PET-OMat-S calculations with UPET locate the shear strain between [001] and [010] giving YScInN3 (Cm) a mean nearest-neighbour distance of 2.2923 Å (tolerance 0.0009 Å). Calculations are available only at 0, +1.5, +3 and +4.5 %.

The run at 0 % returns 2.2975 Å. The opening run at an extreme setting came out too high, which leaves settings on one side only. At +1.5 %, the value is 2.2923 Å. This is within tolerance, and the search ends.